Finding the strain along [001] under uniaxial stress that gives SnO2 (rutile) a target density

This workflow searches for the strain along [001] under uniaxial stress that brings the density of SnO2 (rutile) to 7.07 g/cm³ (tolerance 0.01 g/cm³). Each run is a rigid-ion Morse calculation in LAMMPS 22 Jul 2025. No intermediate settings are available, as runs are limited to -3, -2, -1 and 0 %.

The first run, at 0 %, gives 6.97 g/cm³. At this point the result is too low. It is known that stretching a crystal usually lowers its density, so the search moves to −1 %, obtaining 7.00 g/cm³.

A linear estimate from the last two results puts the target at roughly −3.3 %, so the next run is at −3 %. It gives 7.07 g/cm³. This meets the target of 7.07 g/cm³ within the tolerance, which concludes the search.